Question: what share of Al replaced by Ga gives AlP (zinc blende) a volume per atom of 22.08 Å³, within 0.06 Å³? The runs below use GFN1-xTB as implemented in tblite 0.8.0. I can run calculations only at the following settings: 0, 25, 50 and 75 %.

Run one, at 75 %: 22.21 Å³. My first run used the setting at one end of the range, and its result came out too high. That leaves only settings on one side, so I ran 25 % next, which gives 21.66 Å³. With the target between the values at 25 % and 75 %, I choose 50 % next. The result is 21.92 Å³. Outcome: no suitable setting. 50 % and 75 % are neighbouring settings whose results enclose 22.08 Å³, but each misses the tolerance. Best of the two is 75 % (22.21 Å³). By linear interpolation the target would be met at about 64 %.